At which biaxial strain in the (111) plane does the mean nearest-neighbour distance of ScN (rock salt) come to 2.28 Å, within 0.01 Å? We answer this with PET-MAD-S 1.6 calculations in UPET 0.3.1. Calculations are available only at 0, +1, +2 and +3 %.

The calculation at 0 %, the starting point, gives 2.24 Å. It is known that stretching a crystal usually moves its atoms apart. As the result was too low, the search moved to +2 % and obtained 2.26 Å.

The last step went the right way, yet not far enough. A further run at +3 % gives 2.28 Å. With this, the search for 2.28 Å is complete after three runs.

For reference, the table gives all runs in the sequence in which they were performed.

```
strain (%)  mean nearest-neighbour distance (Å)
0                                          2.24
2                                          2.26
3                                          2.28
```